Which of 11 crystals that contain phosphorus has a minimum direct gap of 0.87 eV, within 0.20 eV? Candidates are calculated one by one, using r2SCAN+D4 in the unnamed code. Previous calculations provide the formation energy for each candidate, as follows.

| candidate | structure | formation energy (eV/atom) |
|---|---|---|
| Al2GaAs2P | P3m1 | -0.5903 |
| Al4SbAs2P | R3m | -0.5033 |
| BP | zinc blende | -0.5052 |
| Al2In3P5 | I-4m2 | -0.4965 |
| SiBPN4 | R3 | -0.9925 |
| B2PN | P-6m2 | 0.1230 |
| AlGa4InP6 | R3 | -0.5118 |
| In5As2P3 | R3m | -0.3663 |
| AlGaIn2P4 | Cm | -0.4839 |
| AlGaAsP | Cm | -0.5751 |
| RbPF6 | R-3 | -3.0479 |

In crystals that contain phosphorus, earlier calculations show the minimum direct gap tending to be smaller when the formation energy is higher. Candidates are chosen with this in mind. The first calculation, for Al2GaAs2P, yields 1.94 eV. Being too high, this points towards a higher formation energy. The candidate In5As2P3, with a formation energy of -0.3663 eV/atom, gives 0.61 eV. The straight line through the two latest results meets the target at a formation energy of about -0.4101 eV/atom. Among the remaining crystals AlGaIn2P4, with -0.4839 eV/atom, is closest, and its result is 1.70 eV. Search closed after three runs. On the results to date and the rule used to guide the search, the required crystal should have a formation energy between -0.4839 eV/atom and -0.3663 eV/atom. None of the candidates not yet tried falls within that range. The nearest result was that of In5As2P3, at 0.61 eV.